**Finding a crystal with a chosen substitution energy among antimony-doped crystals**

Which of 12 antimony-doped crystals has a substitution energy of 5.21 eV, within 0.20 eV? The substitution energy is calculated with PET-OMat-S in UPET, one candidate at a time. We start from known values. The distance to the site's neighbours of each candidate has been calculated before, and the table shows the results.

| candidate | crystal structure | defect | mean distance to neighbours (Å) |
|---|---|---|---|
| Cu3Sn | P6_3/mmc | Sb-doped, cell of 24 atoms | 2.796 |
| Pt2SiGe | Pmc2_1 | Sb-doped, cell of 32 atoms | 2.785 |
| MoS2 | – | Sb-doped, sheet, cell of 36 atoms | 2.614 |
| Ag4SnBi | F-43m | Sb-doped, cell of 24 atoms | 3.364 |
| ReMoTe2S2 | Imm2 | Sb-doped, cell of 24 atoms | 2.696 |
| Ga2HgSe4 | I-4 | Sb-doped, cell of 35 atoms | 2.680 |
| Mg2Cd3Te3Se2 | Cm | Sb-doped, cell of 30 atoms | 2.764 |
| Zr5Si3 | P6_3/mcm | Sb-doped, cell of 48 atoms | 3.011 |
| SnPb3TeSe3 | Cm | Sb-doped, cell of 32 atoms | 3.118 |
| MgZnO2 | P4/mmm | Sb-doped, cell of 32 atoms | 2.317 |
| Si3Ge3N8 | P-6 | Sb-doped, cell of 28 atoms | 1.981 |
| Hf2SiC | Pmn2_1 | Sb-doped, cell of 32 atoms | 2.988 |

Among antimony-doped crystals, a larger distance to the site's neighbours mostly goes with a lower substitution energy, according to earlier results. This helps us choose the next candidate.

We start with Sb-doped SnPb3TeSe3. The calculation gives 1.00 eV. We are below the target, so we move to Sb-doped MgZnO2, with a smaller distance to the site's neighbours of 2.317 Å. Its result is 6.45 eV. A straight line through the last two results puts the target at a distance to the site's neighbours of about 2.499 Å. Of the remaining crystals, Sb-doped MoS2 comes nearest (2.614 Å), and it gives 5.10 eV. This is the crystal we were looking for, so the search ends after three runs.